## Finding the biaxial strain in the (0001) plane that gives AlGaIn2P4 (R3m) the wanted in-plane stress

The in-plane stress of AlGaIn2P4 (R3m) depends on the biaxial strain in the (0001) plane. Target: -1.479 GPa, tolerance 0.300 GPa. Each run is an r2SCAN calculation in VASP 6.6.1. The run grid is fixed at -1.6, -0.8, +0.8 and +1.6 %. Points between these settings cannot be run.

The first run is at +0.8 %. It gives 1.272 GPa.

The last result was too high. The next step follows because more stretching needs more tensile stress. It is -1.6 %, which gives -2.817 GPa.

The last two points, joined by a straight line, hit the target near -0.81 %. Next run: -0.8 %. Result: -1.384 GPa.

The result is close enough to -1.479 GPa. The search ends here, after three runs.